Here I looked for the biaxial strain in the (111) plane that gives MnCo2Si (Heusler) a volume per atom of 10.601 Å³, allowing a deviation of 0.030 Å³. All runs used PBEsol in the unnamed plane-wave code. One thing to be aware of is that the setting cannot be varied freely. Runs are possible at -2, -1, 0, +1 and +2 % and at no other values.

A first run at 0 % gives 10.743 Å³.

The current result is too high, and stretching a crystal usually gives it more volume. Putting those two together, the next setting to try was -2 %. It gave 10.456 Å³.

From the last two runs, a linear estimate gives about -1.0 %. Taking the nearest available setting, -1 %, the result is 10.596 Å³.

Since this is within the tolerance, the search is finished, with three runs in total.